The target is a Debye temperature of 456 K, within 10 K. The candidates are 11 crystals that contain aluminium. They are calculated one after the other with PET-OMat-S+D3(BJ) in UPET. For each candidate, the volume per atom is known from earlier calculations. The table shows these values.

\begin{tabular}{lrr}
\hline
candidate & structure & volume per atom (Å³) \\
\hline
AlGa3InAsP4 & Cm & 21.647 \\
Al2InP2N & Imm2 & 18.141 \\
Al3Ga3Sb3As2P & P31c & 25.200 \\
GaAl3As4 & P-43m & 22.821 \\
Al3SbAs2 & C222\_1 & 24.742 \\
AlSb & zinc blende & 29.134 \\
AlGa4InSb6 & R3 & 29.869 \\
ScAlIn4N6 & Pm & 11.781 \\
Al6MoO12 & R-3 & 9.118 \\
SrAlGeH & P3m1 & 18.759 \\
Al3GaRu2 & C2 & 13.681 \\
\hline
\end{tabular}

Among crystals that contain aluminium, those with a larger volume per atom mostly have a lower Debye temperature. We use this trend to choose the next candidate.

We start with AlGa3InAsP4, which gives 378 K.

This is too low. The next candidate should have a smaller volume per atom. SrAlGeH, at 18.759 Å³, gives 401 K.

A straight line through the last two results puts the target at a volume per atom of about 11.853 Å³. Of the remaining candidates, ScAlIn4N6 comes nearest, at 11.781 Å³. It gives 544 K.

The last two results, joined by a straight line, suggest a volume per atom of about 16.075 Å³. Next is Al2InP2N, whose volume per atom of 18.141 Å³ comes nearest. It gives 458 K.

Its result lies within the tolerance of the target value, 456 K. This crystal is the one sought.